# Matching a wanted Fermi velocity within crystals of space group P3m1 that contain iridium

Among 13 crystals of space group P3m1 that contain iridium, one with a Fermi velocity of 5.698 ×10⁵ m/s, within 0.200 ×10⁵ m/s, is sought. Calculations use PBEsol in VASP, for one candidate at a time. Earlier calculations provide the volume per atom for each candidate, as listed in the table.

| candidate | volume per atom (Å³) |
|---|---|
| CuPtIr | 13.6 |
| AlCuIr | 13.4 |
| AlPtIr | 14.2 |
| IrPbAsP | 23.8 |
| Co2NiIr | 11.6 |
| Cu2AgIr | 13.5 |
| Co2RhIr | 12.3 |
| NiCuIr | 12.2 |
| AlCuAgIr | 14.2 |
| NiIr | 12.5 |
| RhIr2Mo | 14.2 |
| NiIr2Ru | 13.1 |
| NiPtIr2 | 13.6 |

Among crystals of space group P3m1 that contain iridium, earlier results link a larger volume per atom to a higher Fermi velocity in most cases. This guides the search.

The search begins with IrPbAsP, which gives a Fermi velocity of 6.022 ×10⁵ m/s. Too high. The next candidate should have a smaller volume per atom. AlPtIr, at 14.2 Å³, gives 7.111 ×10⁵ m/s. The result for AlPtIr moved away from the target. This goes against the rule of thumb. So the volume per atom is not all that counts. The search goes on. Since the result is too high, Co2NiIr comes next. Its volume per atom of 11.6 Å³ is smaller. The calculation gives 2.463 ×10⁵ m/s. From the last two results, a linear estimate gives a volume per atom of about 13.4 Å³. Among the remaining crystals, AlCuIr is nearest, at 13.4 Å³. The calculation gives 5.586 ×10⁵ m/s. This crystal meets the target of 5.698 ×10⁵ m/s. No more candidates need testing.